# Search of crystals that contain aluminium for a specified value of Young's modulus

Calculations with EAM in LAMMPS are carried out on 13 crystals that contain aluminium, one at a time, to find one with a Young's modulus of 98 GPa, within 5 GPa. For all candidates, the volume per atom has already been calculated. The values are collected below.

```
candidate              volume per atom (Å³)
AlCu8 (I4/mmm)                        11.97
Al2CuAg2 (C2/m)                       15.94
Ti2AlCu (P3m1)                        16.33
Al2Cu2Pt (C2/m)                       13.81
AlCuPt (half-Heusler)                 15.33
AlPd3 (Cu3Au type)                    15.16
TiAlCu (Imma)                         15.21
Ti2Al3 (R-3m)                         17.32
AlNiCu2Ag (Pm)                        13.99
AlNi3 (Cu3Au type)                    11.03
TiAlPt4 (F-43m)                       16.34
Al7Ag (Cmmm)                          16.66
AlW2Mo3 (Pm)                          16.21
```

Previous calculations on crystals that contain aluminium show a tendency for the Young's modulus to be lower when the volume per atom is larger. This tendency informs the choice of the next candidate.

The first candidate is AlPd3, whose Young's modulus comes out as 119 GPa.

This is too high, so a crystal with a larger volume per atom is chosen next: Al2CuAg2, with a volume per atom of 15.94 Å³. It gives 101 GPa.

This is the crystal that was sought, and the search concludes here.